In this example we ask which of 11 crystals of space group P4/nmm has a maximum zone-centre phonon frequency without LO shift of 386.67 cm⁻¹, within 10.00 cm⁻¹. The maximum zone-centre phonon frequency without LO shift is calculated for one candidate at a time, using r2SCAN+rVV10 in VASP.

For each candidate, the mean nearest-neighbour distance is known from earlier calculations and is shown below.

```
candidate	mean nearest-neighbour distance (Å)
SrO	2.45
SnO	2.22
SnSe	2.85
HfSiS	2.59
Pb2SeS	2.97
CuBr	2.50
HfSiTe	2.76
GeSnO2	2.14
CuI	2.64
CdO	2.27
PbS	2.84
```

Among crystals of space group P4/nmm, a larger mean nearest-neighbour distance has mostly gone together with a lower maximum zone-centre phonon frequency without LO shift in earlier results. This helps us decide which candidate to try next.

To begin with, we calculate HfSiS and find a maximum zone-centre phonon frequency without LO shift of 367.14 cm⁻¹.

Since the value is too low, the next candidate should have a smaller mean nearest-neighbour distance. We take SrO (2.45 Å) and find 384.96 cm⁻¹.

Its value matches the target of 386.67 cm⁻¹ within the tolerance, so this crystal is the one we sought.